Using GPAW with LDA, we screen 15 films with (11-20) faces one by one for an electron affinity of 4.922 eV within 0.100 eV.

From earlier calculations, the candidates have the following band gaps:

| candidate | crystal structure | film | band gap (eV) |
|---|---|---|---|
| Mg2SeS(11-20) | R3m | 14.2 Å | 2.8 |
| NaAlSeS(11-20) | R3m | 9.0 Å | 1.8 |
| CaHfO2F2(11-20) | R3m | 3.7 Å | 4.7 |
| Sr2CaF6(11-20) | P-3m1 | 5.9 Å | 5.5 |
| MnCdTe2(11-20) | P-3m1 | 4.1 Å | 0.2 |
| Ga2BiAs(11-20) | R3m | 4.2 Å | 1.1 |
| GaAlAs2(11-20) | R3m | 6.0 Å | 0.2 |
| Zn2SeS(11-20) | P3m1 | 5.8 Å | 2.4 |
| BaCa2Sb2(11-20) | P-3m1 | 5.1 Å | 1.2 |
| GaAuTe2(11-20) | P3m1 | 6.6 Å | 0.4 |
| Hg3TeS2(11-20) | P3m1 | 8.5 Å | 0.6 |
| GaInSbAs(11-20) | P3m1 | 4.2 Å | 1.4 |
| NaLaO2(11-20) | R-3m | 5.4 Å | 1.8 |
| GaInSb2(11-20) | R3m | 8.9 Å | 0.6 |
| SiGeSn2(11-20) | R3m | 8.4 Å, H-capped | 0.7 |

Guided by earlier results, in which films with (11-20) faces with a larger band gap mostly show a smaller electron affinity, the search proceeds accordingly. For Hg3TeS2(11-20), the first candidate, the electron affinity is 4.766 eV. The value is too low. GaAuTe2(11-20), with a smaller band gap (0.4 eV), gives 4.935 eV. This crystal meets the target of 4.922 eV, ending the search after two runs.